Which of 10 crystals that contain niobium has a shear modulus of 56 GPa, within 4 GPa? The shear modulus is calculated with PET-OMat-S in UPET, one candidate at a time.

Earlier calculations already provide the formation energy for each candidate. These values are:

| candidate | structure | formation energy (eV/atom) |
|---|---|---|
| Nb3Al | Pm-3n | −0.18 |
| Ti3NbCu2 | P4/mmm | −0.03 |
| ZrNbCu2 | Amm2 | 0.03 |
| Ti7Nb2 | P-6m2 | 0.04 |
| HfTaNbN3 | P2_1/m | −1.29 |
| NbMo5N6 | C2/m | −0.56 |
| Zr2NbNiSi4 | Pm | −0.58 |
| Nb4CrCN4 | R3m | −0.76 |
| TiNbSiGe | Cm | −0.40 |
| Nb3Te5Se | Cm | −0.44 |

Earlier results show a trend for crystals that contain niobium. Those whose formation energy is higher mostly have a lower shear modulus, and this guides the selection.

1. For NbMo5N6, the first candidate, the shear modulus comes out at 205 GPa.
2. To bring the value down, Ti7Nb2 is chosen for its higher formation energy of 0.04 eV/atom. It yields 42 GPa.
3. A linear estimate from the last two results points to a formation energy near −0.01 eV/atom. The closest remaining candidate is Ti3NbCu2, at −0.03 eV/atom, with 23 GPa.
4. The result for Ti3NbCu2 departs from the expected trend, which shows that the formation energy is only a rough guide. The search proceeds. To bring the value up, Nb3Al is chosen for its lower formation energy of −0.18 eV/atom. It yields 30 GPa.
5. That is too low, so a crystal with a lower formation energy comes next: TiNbSiGe, with a formation energy of −0.40 eV/atom. It gives 56 GPa.

This crystal meets the target of 56 GPa, and the search stops here.